Finding the strain along [100] under uniaxial stress that gives MgZn3O4 (Pmm2) its wanted uniaxial stress

The task: find the strain along [100] under uniaxial stress that gives MgZn3O4 (Pmm2) a uniaxial stress of −2.078 GPa, within 0.200 GPa. We use PBE in VASP 6.6.1. Only the settings -1.6, -0.8, +0.8 and +1.6 % are available for a run, and the search stays within them.

The first run, at +1.6 %, gives 1.806 GPa. At this point the value is too high. The next run uses +0.8 %, because more stretching needs more tensile stress, and it gives 0.907 GPa. A straight line through the last two runs reaches the target at about −1.86 %. The nearest available setting is −1.6 %, and it gives −1.940 GPa. With this value inside the tolerance, no further run is needed.